## A screen of crystals that contain tantalum by transverse speed of sound

In this part we want to find which of 9 crystals that contain tantalum has a transverse speed of sound of 4.629 km/s, within 0.100 km/s. The transverse speed of sound is calculated for one candidate at a time with PBEsol in the unnamed code.

We start from the mean nearest-neighbour distances of the candidates, which were calculated before:

| candidate | structure | mean nearest-neighbour distance (Å) |
|---|---|---|
| TaMo2C2N | P-3m1 | 2.156 |
| ZrTaN2 | Pmma | 2.224 |
| Ti7TaC4 | R3m | 2.088 |
| LiTa2Mo | Heusler | 2.743 |
| TaB2 | P6_3/mmc | 1.951 |
| Ta6V7 | R-3m | 2.609 |
| TaNbN2 | Imm2 | 2.206 |
| Zr2TaC2N | P3m1 | 2.248 |
| ZrTaAlC | P-6m2 | 2.387 |

Earlier results for crystals that contain tantalum show that those with a larger mean nearest-neighbour distance mostly have a lower transverse speed of sound. We used this to guide which candidate to try.

The first candidate is TaMo2C2N, and its transverse speed of sound comes out as 3.695 km/s.

The result is too low. TaB2, with a mean nearest-neighbour distance of 1.951 Å, is a candidate with a smaller mean nearest-neighbour distance, and it gives 4.576 km/s.

So this is the crystal we were looking for.